The question is at which biaxial strain in the (0001) plane the minimum direct gap of BaCaF4 (R-3m) reaches 6.43 eV, within 0.01 eV, and PBE calculations in VASP are used to find it. Only -1, 0, +1 and +2 % are available as settings for the runs.

The search begins at 0 %, which gives 6.53 eV. That is too high, and since a single run does not show which way to go, a second run was made at +2 %, giving 6.43 eV. This is close enough to the target of 6.43 eV, and the search ends after two runs.